There are 13 sheets that contain gallium to choose from. We look for one with a band gap of 2.2 eV, within 0.1 eV, calculating one candidate at a time with PBEsol in GPAW.

The following table gives the mean nearest-neighbour distance of the candidates. The values come from earlier calculations.

```json
[
  {"candidate": "AlGa2Sb3S9", "mean nearest-neighbour distance (Å)": 2.5056},
  {"candidate": "GaSb3Te2Se3S", "mean nearest-neighbour distance (Å)": 2.7045},
  {"candidate": "AlGa2Sb3Se9", "mean nearest-neighbour distance (Å)": 2.6365},
  {"candidate": "Na2AlGaTe2Se2", "mean nearest-neighbour distance (Å)": 2.6149},
  {"candidate": "Ga2GeSe4", "mean nearest-neighbour distance (Å)": 2.5521},
  {"candidate": "Al5GaSe6", "mean nearest-neighbour distance (Å)": 2.4463},
  {"candidate": "GaBiS3", "mean nearest-neighbour distance (Å)": 2.4627},
  {"candidate": "AlGa2Sb3Te9", "mean nearest-neighbour distance (Å)": 2.8418},
  {"candidate": "Ga3Te2Se", "mean nearest-neighbour distance (Å)": 2.5109},
  {"candidate": "GaGe2SbS5", "mean nearest-neighbour distance (Å)": 2.5778},
  {"candidate": "Ga6Te2SeS3", "mean nearest-neighbour distance (Å)": 2.4479},
  {"candidate": "Ga2InTe3", "mean nearest-neighbour distance (Å)": 2.6015},
  {"candidate": "Ga3Se2S", "mean nearest-neighbour distance (Å)": 2.4053}
]
```

Among sheets that contain gallium, a larger mean nearest-neighbour distance has in earlier results mostly gone together with a smaller band gap. The search draws on this tendency. We begin with Ga2GeSe4, which gives 0.0 eV. The value lies below the target. A smaller mean nearest-neighbour distance is called for, and Ga3Se2S, at 2.4053 Å, gives 2.2 eV. The result falls within the tolerance around the target. This crystal is therefore the one looked for, found after two runs.